Biaxial strain in the (010) plane and the in-plane stress of MnFe3 (Pmm2)

At which biaxial strain in the (010) plane does the in-plane stress of MnFe3 (Pmm2) reach 5.84 GPa, within 1.00 GPa? PBEsol calculations in VASP answer this. Calculations are available only at -1.6, -0.8, +0.8 and +1.6 %.

Starting at -1.6 %, the run gives -12.44 GPa. The value so far is too low. Since more stretching needs more tensile stress, the next run uses -0.8 %, which gives -5.94 GPa. By linear estimate from the last two runs, the target lies near +0.65 %. The run at +0.8 %, the closest setting available, gives 5.36 GPa. This value is close enough to 5.84 GPa, so no further runs are needed. Total: three runs.